Using LAK in VASP, we look for the biaxial strain in the (0001) plane at which SiO2 (P3_221) has a band gap of 6.63 eV, give or take 0.01 eV. In this workflow the setting can take the values -1, -0.5, 0, +0.5 and +1 % and nothing in between.

At 0 %, the first calculation gives 6.56 eV. That falls short of the target. To learn which way to move, we run a second calculation at −1 % and obtain 6.66 eV.

From a straight line through the last two points, the target should lie near −0.70 %. The nearest setting we can use is −0.5 %, and it gives 6.61 eV. The target of 6.63 eV lies between the results for −1 % and −0.5 %, which are neighbouring settings, but neither result is within the tolerance. The closer of the two is −0.5 %, with 6.61 eV. A straight line between the two results reaches the target at about −0.70 %.